## Search over strain along [100] under uniaxial stress for a target mean nearest-neighbour distance in NbW3SeS7 (Pm)

At which strain along [100] under uniaxial stress does the mean nearest-neighbour distance of NbW3SeS7 (Pm) come to 2.413 Å, within 0.001 Å? Calculations with PBE+D3(BJ) in VASP are used to answer this. Only the settings -2, -1, 0, +1 and +2 % were available for the runs.

A first run is made at -1 % and gives 2.418 Å. With the value too high, the choice of the next setting follows from the fact that stretching a crystal usually moves its atoms apart. It is -2 %, with a result of 2.412 Å. Here the target of 2.413 Å is met within the tolerance, after two runs in total. Interpolation between the runs puts the setting for exactly 2.413 Å at about -1.83 %.